Aim: among 9 crystals of space group P-43m that contain tin, find one with a shear modulus of 53.50 GPa, within 4.00 GPa. Candidates are calculated one by one with PBE in CP2K. Earlier calculations give the formation energy of each candidate, as listed below.

| candidate | formation energy (eV/atom) |
|---|---|
| Si7Sn | 0.092 |
| Cs4SnS4 | −0.973 |
| HfSn3C4 | 0.594 |
| Hf3SnC4 | −0.037 |
| K4SnS4 | −0.947 |
| SnC7 | 1.344 |
| Si3Ge4Sn | 0.071 |
| Rb4SnS4 | −0.942 |
| SiSn3C4 | 0.666 |

Earlier results for crystals of space group P-43m that contain tin show that those with a higher formation energy mostly have a higher shear modulus. This guides the choice here, though the rule is drawn from crystals of space group P-43m that contain tin only.

The first candidate is K4SnS4, with a shear modulus of 7.37 GPa.

Below the target, so the search moves to a higher formation energy. Si3Ge4Sn, with 0.071 eV/atom, gives 47.81 GPa.

Joining the last two points with a straight line gives a formation energy near 0.214 eV/atom. Si7Sn, with 0.092 eV/atom, is nearest among the rest and gives 54.63 GPa.

This is the crystal that was looked for, so the search ends here.